We want the mean nearest-neighbour distance of IrMoO5 (Amm2) to be 1.8984 Å, within 0.0020 Å, and vary the biaxial strain in the (001) plane to get there. The calculations use PBEsol in VASP 6.6.1. The available settings are -0.8, 0, +0.8 and +1.6 %. Runs at other values are not possible.

Starting at 0 %, the value comes out as 1.8823 Å. So far the result is too low. From physics we know that stretching a crystal usually moves its atoms apart. Following that, the next run is at +1.6 %, which gives 1.9020 Å. The runs at 0 % and +1.6 % lie on either side of the target. We choose +0.8 % between them and obtain 1.8921 Å. The search ends without a match. The target 1.8984 Å lies between the results for +0.8 % and +1.6 %, which are neighbouring settings, but neither result is within the tolerance. The closer one is +1.6 %, with 1.9020 Å. A straight line between the two results reaches the target at about +1.31 %.